Screening sheets that contain selenium for a required energy above the bulk

This search covers 9 sheets that contain selenium. The goal is an energy above the bulk of 0.32 J/m² within 0.01 J/m², and candidates are calculated one after another using PBE+D3(BJ) in SIESTA.

From earlier calculations, the mean nearest-neighbour distance of each candidate is already known:

```
candidate          form  mean nearest-neighbour distance (Å)
Ga2SeS         2 layers                                 2.43
SnSeS          2 layers                                 2.66
InSe       single layer                                 2.68
Sn3Se5S    single layer                                 2.70
BiSbTeSe2      3 layers                                 2.94
BiAsTe2Se  single layer                                 2.94
Sb2Te2Se       3 layers                                 3.01
GeSeS      single layer                                 2.51
GaSe           3 layers                                 2.48
```

Among sheets that contain selenium, a larger mean nearest-neighbour distance has mostly gone with a higher energy above the bulk in earlier results, and this guides which candidate to try next.

The first candidate is Sn3Se5S, and its energy above the bulk comes out at 0.44 J/m².

To bring the value down toward the target, we try a smaller mean nearest-neighbour distance. GaSe, at 2.48 Å, gives 0.32 J/m².

This crystal meets the target of 0.32 J/m² within the tolerance, so it is the one we were looking for, found after two runs.